The aim is to find, among 12 crystals that contain carbon, one with a volume per atom of 28.1 Å³ within 0.5 Å³. Candidates are calculated one at a time with HSE06+D3 in VASP.

The mean atomic mass is already known for each candidate and is listed below.

| candidate | structure | mean atomic mass (u) |
|---|---|---|
| TeH3C4 | P2_1/c | 22.33 |
| PbH22C16Br6N2F2 | P-1 | 19.73 |
| SnH9C3Cl | P2_1/m | 14.23 |
| CS14 | R-3m | 30.72 |
| MgH6C2 | P2_1/c | 6.04 |
| H4CSN2 | Pmc2_1 | 9.51 |
| C11F7 | C2/m | 14.73 |
| CO2 | Pnma | 14.67 |
| H6SeC8 | P2_1 | 12.07 |
| RuC3Br2O3 | C2/m | 38.32 |
| H4CN2O | Pnma | 7.51 |
| FeC5O5 | C2/c | 17.81 |

The choice is guided by earlier results for crystals that contain carbon: in these, a higher mean atomic mass mostly accompanies a larger volume per atom. The first candidate is FeC5O5, whose volume per atom comes out as 15.9 Å³. The result falls short of the target, so the search turns to a higher mean atomic mass. With CS14, whose mean atomic mass is 30.72 u, the value is 27.9 Å³. At 27.9 Å³, the result for CS14 meets the target of 28.1 Å³, and the search ends after two runs.